This study searches for the biaxial strain in the (001) plane that brings the strain normal to the plane of HfO2 (I4_1/amd) to -1.14 %, to within 0.10 %, using r2SCAN calculations in VASP. Only the settings -1, -0.5, +0.5 and +1 % were available for the runs.

At -1 %, the first calculation gives a value of 1.29 %. At this point the result is too high. It is known that a crystal that is stretched in a plane usually gets thinner across it. This points the search toward +0.5 %, where the value is -0.60 %. A straight line through the last two runs reaches the target at about +0.93 %. The nearest available setting is +1 %, which gives -1.18 %. That value is close enough to the target of -1.14 %, and no further runs are needed.